Crystals that contain sodium screened for a given mean nearest-neighbour distance

This search went through 10 crystals that contain sodium to find one with a mean nearest-neighbour distance of 2.7600 Å, within 0.0400 Å, with the mean nearest-neighbour distance obtained for each candidate in turn from r2SCAN calculations in GPAW. The following table lists the mean atomic mass, already known for each candidate.

| candidate | structure | mean atomic mass (u) |
|---|---|---|
| NaAlAg3 | P6/mmm | 74.72 |
| NaAlSe2 | I-42d | 51.98 |
| NaLi2Sb | P6_3mc | 39.66 |
| NaReO4 | I4_1/a | 45.53 |
| Na2LiAlF6 | Fm-3m | 19.39 |
| Na2TeBr6 | Fm-3m | 72.56 |
| NaAgGeS3 | P2_1 | 49.95 |
| NaLi5Bi2 | P3m1 | 59.46 |
| Na3Bi | Fm-3m | 69.49 |
| KNa2PS4 | I-42m | 30.54 |

Earlier results for crystals that contain sodium showed that those with a higher mean atomic mass mostly had a larger mean nearest-neighbour distance, and this guided the choice of candidates.

We started with NaReO4, which gave 1.8565 Å. That was too low, so a crystal with a higher mean atomic mass came next: NaAlAg3, whose mean atomic mass was 74.72 u. It gave 2.7733 Å. With this result close enough to 2.7600 Å, the search among the crystals was complete.